### Tuning the volume per atom of GeBi2Te2S2 (I-4m2) by pressure

Task: find the pressure at which GeBi2Te2S2 (I-4m2) has a volume per atom of 26.6 Å³ ± 0.2 Å³, using PBEsol in the unnamed code. Calculations are limited to the settings 0, 2, 4, 6 and 8 GPa.

We start at 0 GPa and obtain 29.0 Å³.
The current result is too high. Because pressure lowers the volume per atom, the step goes to 2 GPa. It gives 27.9 Å³.
A straight line through the last two runs reaches the target near 4.4 GPa. The nearest available setting is 4 GPa, which gives 27.1 Å³.
From a straight line through the last two points, the target lies at about 5.3 GPa. At 6 GPa, the nearest available setting, the run gives 26.3 Å³.
Neither 4 GPa nor 6 GPa, two neighbouring settings, gives a result within the tolerance, although 26.6 Å³ lies between their results. 6 GPa comes closest with 26.3 Å³. The interpolated setting is about 5.2 GPa.